The task is to find the biaxial strain in the (100) plane at which Pb3TeSe2 (C2/c) has a band gap of 0.425 eV. A result within 0.020 eV counts. We use PBE in Quantum ESPRESSO 7.5. The answer must come from the settings we can actually run. Those are -2.4, -1.6, -0.8 and 0 %, and only those.

Run one, at 0 %, gives 0.527 eV. The first run sat at the edge of the available settings. Its result was too high, so every remaining candidate lies on one side. We try -0.8 % and get 0.422 eV. The search ends here. 0.422 eV at -0.8 % meets the target of 0.425 eV.